Which of 10 crystals that contain rubidium has a longitudinal speed of sound of 2.302 km/s, within 0.100 km/s? We calculate the longitudinal speed of sound for one candidate at a time, with MACE-MPA-0 in MACE.

The table gives the known mean atomic mass of each candidate.

```
candidate	structure	mean atomic mass (u)
CsRb5Au2Ge8	Pmm2	96
RbLaSeO	Pmm2	80
RbKTe3	Cmc2_1	101
RbKSnI6	Pc	112
RbMnF3	cubic perovskite	39
RbScSiO4	P6_3	32
RbCd3HgAs3	Pmm2	106
Cs3Rb3Br2O2	Fmmm	85
RbLiTaNbO6	R3m	46
RbLiTa2O6	Pmm2	55
```

We choose the next candidate with a rule from earlier results. For crystals that contain rubidium, the longitudinal speed of sound is mostly lower when the mean atomic mass is higher.

We start with RbLiTaNbO6. The result is 5.293 km/s. Too high. We need a higher mean atomic mass, so we take RbCd3HgAs3 (106 u). It gives 2.295 km/s. This crystal meets the target of 2.302 km/s. The search ends after two runs.